The question was at which thickness of a film with (11-20) faces the mean nearest-neighbour distance of NiPt (WC type) reaches 2.4897 Å, within 0.0020 Å. I answered it with PBEsol calculations in VASP. Runs are possible at 5.4, 6.7, 8 and 9.4 Å and at no setting in between.

First I tried 5.4 Å and got 2.4594 Å. Because the starting run was at the edge of the settings and fell short, the candidates narrowed to one side. Running 6.7 Å gave 2.4687 Å. Still short of the target after a step the right way, I tried 9.4 Å, which gave 2.4901 Å. Since that falls inside the tolerance, no further runs were needed. In total it took three runs.